The aim was a minimum direct gap of 1.976 eV for K2PtCl6 (Fm-3m), with a tolerance of 0.007 eV, reached by varying the biaxial strain in the (001) plane. All runs were done in GPAW at the r2SCAN level. Runs were available for -2.25, -1.5, -0.75 and 0 %, and only for these.

The run at 0 % came first and yielded 2.021 eV. The value from the first run was too high. That run had used an extreme setting, so all remaining settings lay on one side of it, and -0.75 % came next, giving 1.980 eV. This lay close enough to 1.976 eV, and the search was ended after two runs.